### Tuning the mean nearest-neighbour distance of TaN (WC type) by thickness of a film with (11-20) faces

The thickness of a film with (11-20) faces that brings the mean nearest-neighbour distance of TaN (WC type) to 2.1321 Å ± 0.0001 Å is sought, using MACE-MPA-0 in MACE 0.3.16. Permitted settings for the runs are 4.4, 5.9, 7.3 and 8.8 Å. Intermediate values are not available.

Run 1 is at 8.8 Å: 2.1325 Å. The first run already used a setting at the end of the range, and its value came out too high. That leaves only the settings on one side of it, so the next run uses 5.9 Å. It gives 2.0962 Å. The runs at 5.9 Å and 8.8 Å bracket the target. At 7.3 Å, between them, the result is 2.1322 Å. With this result inside the tolerance, the search ends. It took three runs.

The table below lists all runs described above, in the order in which they were made.

| thickness (Å) | mean nearest-neighbour distance (Å) |
|---|---|
| 8.8 | 2.1325 |
| 5.9 | 2.0962 |
| 7.3 | 2.1322 |